Our task is to find, among 9 crystals that contain caesium, a crystal with an effective hole mass of 0.7 mₑ, within 0.1 mₑ. Each candidate gets its own PBEsol calculation in the unnamed plane-wave code.

We know the band gap of every candidate from earlier calculations. The table shows them.

```
candidate	band gap (eV)
CsP4F13 (I-4)	4.5
Cs5RbF6 (P-3m1)	5.4
CsRb3H4 (Pm-3m)	2.2
Cs2NbW2SbO12 (C2/m)	2.9
CsRbPb2Cl6 (Pmn2_1)	3.1
Cs3La2LuS6 (C2/m)	2.2
Cs2TeCl6 (Fm-3m)	2.6
Cs2BrCl (P4/mmm)	4.7
CsCN (Amm2)	4.0
```

Here the band gap helps us. For crystals that contain caesium, earlier results show that a larger band gap mostly means a larger effective hole mass, so we pick candidates accordingly.

1. We start with Cs2TeCl6, and its effective hole mass comes out at 2.1 mₑ.
2. Too high. We move to a smaller band gap and take CsRb3H4, whose band gap is 2.2 eV. It gives 0.7 mₑ.

This crystal meets 0.7 mₑ, and we need to look no further.